### Screening crystals that contain oxygen for volume per atom

This entry seeks, among 13 crystals that contain oxygen, one with a volume per atom of 11.30 Å³, within 0.40 Å³. The volume per atom is calculated for one candidate at a time with WC in SIESTA 5.4.2.

For every candidate the mean atomic mass is already available:

```
candidate          structure  mean atomic mass (u)
TiO2                  rutile                    27
Ba2NbBiO6             P4/mmm                    67
LiNbO3                  R-3c                    30
NaZr2BiO6             P4/mmm                    51
ScAlO3                  R-3c                    24
CrO2                P4_2/mnm                    28
ReWO6                 P4/mmm                    58
RbO                    P-62m                    51
Si3SnO8                 Fmm2                    28
Ba2TaBiO6               C2/m                    76
TiFeRuBiO6                R3                    51
ZnCdO2                    Cm                    52
LaCuO3      cubic perovskite                    50
```

For crystals that contain oxygen, earlier results show that the volume per atom is mostly larger where the mean atomic mass is higher. This rule guides which candidate comes next.

1. Starting with NaZr2BiO6 gives 13.86 Å³.
2. With the result too high, LiNbO3 is chosen for its lower mean atomic mass of 30 u. It returns 10.70 Å³.
3. Since the result falls short of the target, LaCuO3 follows, its mean atomic mass being higher at 50 u. The result is 11.21 Å³.

With this result, the crystal sought has been found, and the search stops after three runs.